## Selection by mean nearest-neighbour distance from crystals of three elements

I ask which of 9 crystals of three elements has a mean nearest-neighbour distance of 2.66 Å, within 0.04 Å, and calculate the mean nearest-neighbour distance for one candidate at a time with WC in SIESTA 5.4.2.

Each candidate's mean atomic mass is given below. These values are known before the search starts.

| candidate | structure | mean atomic mass (u) |
|---|---|---|
| Cd3Te2S | P-3m1 | 104.1 |
| NaFeAs | P4/nmm | 51.3 |
| NiPd2Sb4 | Cm | 108.4 |
| MgGeH6 | R-3 | 12.9 |
| HfSiO4 | P-3m1 | 45.1 |
| Ga3BSb4 | R3m | 88.4 |
| Ni2AuSn | F-43m | 108.3 |
| ZrSi5C6 | P3m1 | 25.3 |
| Zr3HfO8 | C222 | 48.3 |

For crystals of three elements, earlier results show that a larger mean nearest-neighbour distance mostly comes with a higher mean atomic mass. This guides my choice among the candidates.

A first calculation, for NaFeAs, gives a mean nearest-neighbour distance of 2.54 Å.

To bring the value up I take Ga3BSb4, whose mean atomic mass of 88.4 u is higher. It yields 2.52 Å.

With Ga3BSb4 the value moved the wrong way, which shows that mean atomic mass is not the only factor. I carry on. Since the result lies below the target, I choose a candidate with a higher mean atomic mass. It is Ni2AuSn (108.3 u), and the result is 2.67 Å.

This crystal fits 2.66 Å, and it ends the search after three runs.